## Screening crystals that contain gallium for a target shear modulus

The target is a shear modulus of 85 GPa, within 4 GPa. There are 12 crystals that contain gallium to choose from. Each is calculated in turn with PET-OMat-S in UPET. The table below shows the mean nearest-neighbour distance for each candidate. The values come from earlier calculations.

| candidate | structure | mean nearest-neighbour distance (Å) |
|---|---|---|
| Ta2GaC | R3m | 2.34 |
| GaCo3N | Pm-3m | 2.03 |
| GaInBiAs | R3m | 2.61 |
| Al2GaB3N6 | Cm | 1.65 |
| GaFe | CsCl type | 2.51 |
| Ga3In3Sb5As | Cm | 2.68 |
| Al3GaInP5 | R3m | 2.40 |
| Zr3Hf2Ga | P-6m2 | 3.06 |
| Ti3GaN4 | Pm-3m | 2.14 |
| MgMn6Al2GaAs3 | P-6m2 | 2.56 |
| ScAl6Ga3In2P12 | P1 | 2.40 |
| Li2Ga2Te3Se | Fmm2 | 2.57 |

For crystals that contain gallium, earlier results link the mean nearest-neighbour distance and the shear modulus. A larger mean nearest-neighbour distance mostly means a lower shear modulus. The choice of candidates follows this rule.

The search begins with GaInBiAs. Its shear modulus is 23 GPa.

Since the value is too low, we move to a smaller mean nearest-neighbour distance. The candidate is GaCo3N (2.03 Å), which gives 84 GPa.

The result is close enough to the target of 85 GPa. This crystal is the answer, found after two runs.